**Matching a set band gap among crystals of space group R3**

Using LDA in SIESTA, candidates from 13 crystals of space group R3 are calculated one after another until one has a band gap of 2.865 eV, within 0.070 eV. The geometries come from an earlier relaxation with PBE.

Each candidate's mean atomic mass is known beforehand, as listed below.

```
candidate  mean atomic mass (u)
KLiTaNbO6                    42
Sc2SnPbO6                    51
CaSc2SnO6                    34
HfZn2GeO6                    48
MnBiO3                       62
TaNbAg2O6                    59
Na2TaNbO6                    42
ScIn3O6                      49
Zn2GeSnO6                    42
ScAlGa2O6                    31
BaSc2SnO6                    44
Al2GaN3                      28
SrSc2SnO6                    39
```

Earlier results for crystals of space group R3 show that those with a higher mean atomic mass mostly have a smaller band gap. This guides the choice here.

Zn2GeSnO6 is run first and yields 1.545 eV.

The result falls short, so the search moves to a lower mean atomic mass: Al2GaN3 (28 u) yields 3.307 eV.

A linear estimate gives a mean atomic mass of about 32 u. The closest remaining candidate is ScAlGa2O6, at 31 u, with 3.707 eV.

This runs against the rule of thumb: ScAlGa2O6 lands further from the target. Mean atomic mass is not the only factor. Since the value exceeds the target, the next candidate should have a higher mean atomic mass. The calculation for SrSc2SnO6, whose mean atomic mass is 39 u, gives 2.932 eV.

The match to 2.865 eV identifies this crystal as the one sought. Four runs were made in all.